Finding a target minimum direct gap among crystals of space group Pna2_1

My aim was to find a crystal among 8 crystals of space group Pna2_1 with a minimum direct gap of 0.9 eV, allowing a deviation of 0.1 eV. Each candidate was calculated separately with HSE06@PBE in GPAW 26.7.0. All structures were taken from an earlier relaxation with r2SCAN. The table below lists the mean atomic mass of each candidate, which was already known.

| candidate | mean atomic mass (u) |
|---|---|
| BeSiN2 | 16.28 |
| AlAgO2 | 41.71 |
| LiInSe2 | 69.93 |
| MgGeSb2 | 85.11 |
| CdP2 | 58.12 |
| ZnSiN2 | 30.37 |
| MgGeAs2 | 61.69 |
| InAgS2 | 71.70 |

I chose the next candidate based on earlier results for crystals of space group Pna2_1, where a higher mean atomic mass usually comes with a smaller minimum direct gap. I began the search with LiInSe2 and obtained 2.5 eV. The value was too high. I therefore picked MgGeSb2, with a higher mean atomic mass of 85.11 u, and got 0.9 eV. That meets the target of 0.9 eV within the tolerance, so this is the crystal I wanted, found after two runs.